At which pressure does the transverse speed of sound of Pt (fcc) come to 1.406 km/s, within 0.010 km/s? We answer this with calculations using PET-OMAD-S in UPET 0.3.1. Only the settings 0, 2.5, 5 and 10 GPa were available for the calculations.

We start at 0 GPa, which gives 1.355 km/s. Our first run used the outermost setting there is, and the value it gave is too low. That leaves just one side to explore, so we move on to 2.5 GPa, which yields 1.404 km/s. The result is within the tolerance, so the search is complete after two runs in total.